Crystals of space group Amm2 screened for a prescribed maximum zone-centre phonon frequency without LO shift

The aim is to identify which of 11 crystals of space group Amm2 has a maximum zone-centre phonon frequency without LO shift of 1781 cm⁻¹ within 40 cm⁻¹. Candidates are calculated one after another with PET-OMAD-S in UPET 0.3.1. For each candidate, the mean nearest-neighbour distance obtained in earlier calculations is shown below.

```
candidate,mean nearest-neighbour distance (Å)
Nb2Ru3MoSi3,2.4745
InAuSn,2.8407
V2Ru3MoSi3,2.4290
Nb3Zn4W3,2.4674
PdB3P3,1.8292
Zr2GaSb,2.7348
Y2GaSn2As,2.9280
Ta2Nb3P5,2.5211
Ta2Ru3MoSi3,2.4716
Ga2B2SbN3,1.6628
Ti3Mo3Si4,2.4649
```

Earlier results for crystals of space group Amm2 show that those with a larger mean nearest-neighbour distance mostly have a lower maximum zone-centre phonon frequency without LO shift. This is used to guide the choice of candidates.

The first candidate is Zr2GaSb, for which a maximum zone-centre phonon frequency without LO shift of 223 cm⁻¹ is obtained. The last result falls short of the target. A candidate with a smaller mean nearest-neighbour distance is therefore calculated: Ga2B2SbN3 (1.6628 Å), which yields 1785 cm⁻¹. The target is thereby met within the tolerance, and this crystal is taken as the one looked for.